## Searching crystals of space group P3m1 for a chosen Fermi velocity

Task: among 16 crystals of space group P3m1, find one whose Fermi velocity is 2.94 ×10⁵ m/s, within 0.20 ×10⁵ m/s. The Fermi velocity comes from PBE calculations in FLEUR, done one at a time. The structures come from an earlier relaxation with PBEsol. The mean atomic mass is already known for every candidate:

| candidate | mean atomic mass (u) |
|---|---|
| CuAgIrRu | 116 |
| WMoSiGe | 95 |
| TaSiC2 | 58 |
| GaInAsN | 68 |
| BaSiSb2 | 102 |
| AgAuPdSn | 132 |
| AuPdSnSb | 136 |
| NbAlPC | 41 |
| GaAgTeSe | 96 |
| TiNbCN | 42 |
| PdPtBiSb | 158 |
| HfRuN | 98 |
| TaNbC | 95 |
| HfMoN | 96 |
| TiSnTe | 98 |
| SiPbBi2 | 163 |

Earlier results for crystals of space group P3m1 show that those with a higher mean atomic mass mostly have a higher Fermi velocity. This guides the choice of the next candidate.

The search starts with TiSnTe, which gives 4.32 ×10⁵ m/s.

That is too high, so the next candidate has a lower mean atomic mass: TaSiC2, with 58 u. It gives 3.30 ×10⁵ m/s.

A linear estimate through the last two points gives a mean atomic mass of about 44 u. The nearest candidate still untried is TiNbCN, at 42 u, and it gives 2.48 ×10⁵ m/s.

Given the rule of the search and the results of three runs, the wanted mean atomic mass should be between 42 u and 58 u. No candidate that has not yet been tried has a value in that span, so the search ends without a match. The best result was 3.30 ×10⁵ m/s, for TaSiC2.